Among crystals of the CsCl type: a crystal with a specified maximum zone-centre phonon frequency without LO shift

This brief searches 16 crystals of the CsCl type for a maximum zone-centre phonon frequency without LO shift of 61 cm⁻¹ within 6 cm⁻¹. Candidates are calculated one by one with CHGNet 0.3.0 in the chgnet package.

The table sets out the volume per atom of every candidate, as known from earlier calculations.

```
candidate  volume per atom (Å³)
MnFe                      10.90
InRh                      17.10
ZrRu                      17.63
YMg                       27.50
BeNi                       8.81
ScRu                      16.55
TiZn                      15.62
HfSb                      22.43
MgAg                      18.61
MgSc                      22.92
LaHg                      30.20
TiRh                      15.04
FeCo                      11.39
HfIn                      21.63
RbAu                      37.24
CsAu                      42.91
```

Earlier results for crystals of the CsCl type show that those with a larger volume per atom mostly have a lower maximum zone-centre phonon frequency without LO shift, which guides the choice.

1. Starting with InRh, the calculated maximum zone-centre phonon frequency without LO shift is 94 cm⁻¹.
2. Too high, so the search moves to a larger volume per atom and takes HfSb, with 22.43 Å³. The result is 63 cm⁻¹.

The result is close enough to the target, and the search among crystals stops here.